**Finding the biaxial strain in the (001) plane that gives Pt2SiGe (Pmc2_1) a chosen density**

We look for the biaxial strain in the (001) plane at which the density of Pt2SiGe (Pmc2_1) reaches 12.914 g/cm³ within 0.030 g/cm³, and answer this with PBE calculations in VASP. The available settings are -3, -1.5, 0, +1.5 and +3 %, and no others.

A first calculation at 0 % gives 12.612 g/cm³.
So far the result is too low, and stretching a crystal usually lowers its density. The search therefore continues with −3 % and obtains 12.920 g/cm³.
The result meets the target within the tolerance, and the search stops after two runs.
By interpolation, we estimate that exactly 12.914 g/cm³ lies at about −2.94 %.